Among 10 crystals that contain germanium, one with a Debye temperature of 295.32 K (tolerance 5.00 K) is sought. Each candidate is calculated separately, rVV10 in the unnamed plane-wave code.

Known volumes per atom of the candidates, from earlier calculations:

\begin{tabular}{lrr}
\hline
candidate & structure & volume per atom (Å³) \\
\hline
Ge4SeS3 & R3m & 22.70 \\
GeS & R3m & 21.86 \\
Ge7SnTe4 & Cm & 30.21 \\
Ge2SeS & Pm & 23.41 \\
GeSe & rock salt & 23.60 \\
GeTe & R3m & 29.36 \\
GeS & rock salt & 20.89 \\
GeSe & R3m & 24.66 \\
GeTe & rock salt & 28.28 \\
GeSe & NiAs type & 24.16 \\
\hline
\end{tabular}

Earlier results for crystals that contain germanium show that those with a larger volume per atom mostly have a lower Debye temperature. This guides the choice of the next candidate.

First candidate: GeSe (NiAs type), Debye temperature 274.35 K. Below target. Next is Ge2SeS, with a smaller volume per atom of 23.41 Å³: 255.69 K. Ge2SeS went the wrong way despite its volume per atom, so the volume per atom alone does not decide. Continuing. To bring the value up, GeS (rock salt) is chosen for its smaller volume per atom (20.89 Å³). Result: 395.84 K. Drawing a straight line through the last two results gives about 22.70 Å³ for the volume per atom. Of those left, Ge4SeS3 (22.70 Å³) is nearest: 268.32 K. A linear estimate puts the target at a volume per atom of about 22.32 Å³. GeS (R3m) comes nearest with 21.86 Å³ and yields 292.45 K. That is within the tolerance around the target of 295.32 K, so this crystal is the answer. The search took five runs.